## Finding the biaxial strain in the (100) plane that gives CaCuO2 (P4/mmm) a target density

At which biaxial strain in the (100) plane does the density of CaCuO2 (P4/mmm) reach 4.82 g/cm³, within 0.01 g/cm³? We answer this with PBEsol calculations in VASP. We can only run the calculation at the following settings: -1, 0, +1 and +2 %.

We start at 0 % and obtain 4.88 g/cm³. At this point the value is too high. Recall that stretching a crystal usually lowers its density. Following this, we move to +1 %, which gives 4.82 g/cm³. The target is met at +1 %, where the result is 4.82 g/cm³. In all we needed two runs.